At what share of Ge replaced by Sn does the shear modulus of SiGe3O8 (P2/m) reach 112 GPa, to within 2 GPa? We answer this with calculations using MACE-MPA-0 in MACE. The set of available settings is limited to 0, 33.3, 66.7 and 100 %.

Starting at 33.3 %, we obtain 127 GPa. The result is above the target. To find which way to go, we make a second run at 66.7 %, which gives 113 GPa. This result is close enough to the target, so no further runs are needed.